The effective electron mass was to come to 1.702 mₑ, within 0.030 mₑ, for one of 10 crystals that contain oxygen. The candidates were calculated singly with PBEsol+U in SIESTA. The crystal structures had been relaxed with PBEsol beforehand.

The table below lists the minimum direct gap of each candidate, taken from earlier calculations.

\begin{tabular}{lr}
\hline
candidate & minimum direct gap (eV) \\
\hline
ZrTiO4 (Pc) & 3.3 \\
TiSnPb2O6 (R3m) & 2.6 \\
HfTiPb2O6 (I4mm) & 2.6 \\
MnAl2O4 (spinel) & 3.3 \\
HfSnPb2O6 (I4mm) & 2.6 \\
ZrHfPb2O6 (I4mm) & 2.5 \\
Ba2SrTi3O9 (Pm) & 2.9 \\
YScAl2O6 (I-42m) & 3.0 \\
ZrTiPb2O6 (Pmm2) & 2.6 \\
TiSnPb2O6 (P4/mmm) & 2.1 \\
\hline
\end{tabular}

For crystals that contain oxygen, a larger minimum direct gap had mostly gone with a larger effective electron mass in earlier results, and this was used to decide which candidate to try. First, HfTiPb2O6 was calculated: 0.290 mₑ. Being too low, the result pointed to a larger minimum direct gap. ZrTiO4 (3.3 eV) was calculated next and gave 1.711 mₑ. Its result matched 1.702 mₑ within the tolerance, which made it the crystal looked for.